At which pressure does the density of NaLaHf2O6 (Amm2) equal 7.52 g/cm³, within 0.01 g/cm³? MACE-MPA-0 calculations in MACE are used to answer this. Runs are available at 0, 2, 4 and 6 GPa and at no intermediate or further settings.

A first run at 0 GPa results in 7.32 g/cm³. It is known that pressure raises the density. With the current value too low, this points to 2 GPa as the next setting. The run gave 7.42 g/cm³. Drawing a straight line through the last two points puts the target near 4.0 GPa. The run at 4 GPa, the nearest available setting, gives 7.52 g/cm³. The result is within the tolerance, which ends the search. In total, three runs were needed.